Which of the 14 films with (001) faces that contain boron reaches a work function of 4.9 eV, within 0.1 eV? The candidates are calculated in turn with PBEsol, using VASP 6.6.1.

The table below lists the mean nearest-neighbour distance of every candidate, taken from earlier calculations.

| candidate | crystal structure | film | mean nearest-neighbour distance (Å) |
|---|---|---|---|
| Li2Pt3B(001) | P4_332 | 10.1 Å | 2.25 |
| ScBN2(001) | C2/m | 14.6 Å | 1.65 |
| Cr2MoB3(001) | – | 9 Å, Mo at the surface | 1.96 |
| Ta2Nb3B5(001) | – | 8 Å, Ta at the surface | 2.07 |
| MnCoMoB4(001) | – | 12 Å, Mn at the surface | 1.94 |
| CoNiMoB4(001) | – | 12 Å, Ni at the surface | 1.92 |
| FeB(001) | Pnma | 7.9 Å | 1.91 |
| TaNiB2(001) | – | 8 Å, Ni at the surface | 1.98 |
| Fe2MoB4(001) | Immm | 6.3 Å | 1.94 |
| ZrB12(001) | Fm-3m | 11.1 Å | 1.75 |
| Cr2WB3(001) | – | 9 Å, W at the surface | 1.96 |
| MoB(001) | Cmcm | 6.1 Å | 2.02 |
| NbCr2B3(001) | – | 9 Å, Nb at the surface | 1.95 |
| TiB(001) | Pnma | 9.1 Å | 2.01 |

Earlier results for films with (001) faces that contain boron show that those with a larger mean nearest-neighbour distance mostly have a smaller work function. This guides the choice of the next candidate.

The first candidate is Cr2WB3(001), and its work function comes out as 4.5 eV. Too low. We move to a smaller mean nearest-neighbour distance and take FeB(001), whose mean nearest-neighbour distance is 1.91 Å. The result is 4.8 eV. The result falls within the tolerance, and the search among the crystals stops here after two runs.